Using PBEsol in SIESTA, we look through 8 crystals of space group I-4 one by one for an effective hole mass of 0.459 mₑ, within 0.030 mₑ.

We already have the minimum direct gaps of all the candidates from earlier work:

```
candidate   minimum direct gap (eV)
InPS4                           2.2
Ga4SeC2S                        1.4
Ga2HgSe4                        1.0
AlIn4SbP4                       0.9
AlInCu2Se4                      0.4
LaPS4                           1.9
Si5SnN8                         3.5
GaInCdTe4                       1.0
```

Among crystals of space group I-4, a larger minimum direct gap has mostly gone with a larger effective hole mass in earlier results. We use this to choose the next candidate.

For GaInCdTe4, the first candidate, the calculated effective hole mass is 0.184 mₑ. Since the value is too low, a crystal with a larger minimum direct gap comes next. That is LaPS4, at 1.9 eV, and it yields 0.820 mₑ. The linear estimate from the last two results is a minimum direct gap of about 1.4 eV. The closest remaining candidate is Ga4SeC2S, at 1.4 eV, which gives 0.280 mₑ. Outcome: no match. The minimum direct gap being sought should lie between 1.4 eV and 1.9 eV, judging by the results and the rule behind the search, yet no untried candidate has a minimum direct gap in that interval. The best we managed was 0.280 mₑ, for Ga4SeC2S.